Our goal is a substitution energy of 0.98 eV, within 0.06 eV, and the candidates are 10 antimony-doped crystals. Each is calculated separately with PBEsol using CP2K 2026.2. Earlier calculations give the distance to the site's neighbours of each candidate, and these values are listed in the table below.

| candidate | crystal structure | defect | mean distance to neighbours (Å) |
|---|---|---|---|
| Pt3SiGe | Cmcm | Sb-doped, cell of 30 atoms | 2.691 |
| SiGe2Sn | R3m | Sb-doped, cell of 28 atoms | 2.677 |
| Hf2Sn2TeS7 | Cm | Sb-doped, cell of 24 atoms | 2.650 |
| Se | C2 | Sb-doped, +2% biaxial strain in the (11-20) plane, cell of 24 atoms | 2.727 |
| Si7Ge | P-42m | Sb-doped, −2.25% biaxial strain in the (001) plane, cell of 32 atoms | 2.563 |
| Ba4Bi3 | I-43d | Sb-doped, cell of 28 atoms | 3.655 |
| Cd3Hg3Te4Se2 | Cm | Sb-doped, cell of 24 atoms | 2.765 |
| TiPdGe | P-62m | Sb-doped, cell of 27 atoms | 2.705 |
| LaSn3 | Cu3Au type | Sb-doped, cell of 32 atoms | 3.415 |
| Ge3Sn | R3m | Sb-doped, +0.5% biaxial strain in the (0001) plane, cell of 28 atoms | 2.720 |

Since earlier results for antimony-doped crystals show that a larger distance to the site's neighbours mostly goes with a lower substitution energy, the distance to the site's neighbours of each candidate serves as a guide in choosing which one to try. We start with Sb-doped Ba4Bi3, for which the calculation gives -0.21 eV. Because the last value is too low, the next candidate should have a smaller distance to the site's neighbours. Sb-doped LaSn3, at 3.415 Å, is chosen and yields -0.02 eV. Since the value lies below the target, we turn to a crystal with a smaller distance to the site's neighbours, namely Sb-doped Se with 2.727 Å, and obtain -0.08 eV. The calculation for Sb-doped Se goes against the rule of thumb, since the result moved away from the target. Other factors besides the distance to the site's neighbours matter, but we continue the search. Because the last value is too low, the next candidate should have a smaller distance to the site's neighbours. Sb-doped Si7Ge, at 2.563 Å, is chosen and yields 0.98 eV. With that, the search is over, since this crystal matches the target within the tolerance after four runs.